At which pressure does the volume per atom of K2Te (antifluorite) reach 40.33 Å³, within 0.40 Å³? Calculations with r2SCAN in GPAW 26.7.0 answer this. Calculations are available only at the following settings: 0, 1, 2 and 4 GPa.

The search begins at 0 GPa, where the result is 45.13 Å³. The value so far is too high. Since pressure lowers the volume per atom, the next setting should lie on the side this indicates, so we try 1 GPa. It gives 42.53 Å³. Taking the last two runs and joining them with a straight line, we expect the target at roughly 1.8 GPa. The closest available setting, 2 GPa, gives 40.56 Å³. This is within the tolerance of the target, so the search ends here.

For reference, the runs described above are collected in the following table, in the order they were carried out.

| pressure (GPa) | volume per atom (Å³) |
|---|---|
| 0 | 45.13 |
| 1 | 42.53 |
| 2 | 40.56 |